Which of 13 crystals of space group Cmmm has a formation energy of -1.962 eV/atom, within 0.100 eV/atom? The formation energy is calculated with LDA in SIESTA, one candidate at a time. Table: volume per atom of each candidate, from earlier calculations.

| candidate | volume per atom (Å³) |
|---|---|
| GeSnS2O2 | 15.4 |
| Sb3O7F | 12.4 |
| Pd2PbO3 | 14.1 |
| VSi | 12.4 |
| BiVO4 | 12.6 |
| HfNb3S4O4 | 15.2 |
| NbWO4 | 11.1 |
| HfSiO4 | 9.9 |
| TiAl2W | 14.9 |
| TiAl2 | 15.1 |
| TiSnSe4 | 24.3 |
| NbSb2O7F | 12.2 |
| HfWO4 | 11.6 |

Earlier results for crystals of space group Cmmm show that those with a larger volume per atom mostly have a higher formation energy. This guides the choice of candidates.

The calculation for NbWO4, the first candidate, yields -2.657 eV/atom. Too low, so next comes a crystal with a larger volume per atom: Pd2PbO3, at 14.1 Å³. It gives -0.711 eV/atom. From the last two results, a linear estimate puts the target near a volume per atom of 12.2 Å³. The next candidate is therefore NbSb2O7F, with 12.2 Å³. It gives -2.001 eV/atom. It meets the target -1.962 eV/atom, and the search ends with this crystal.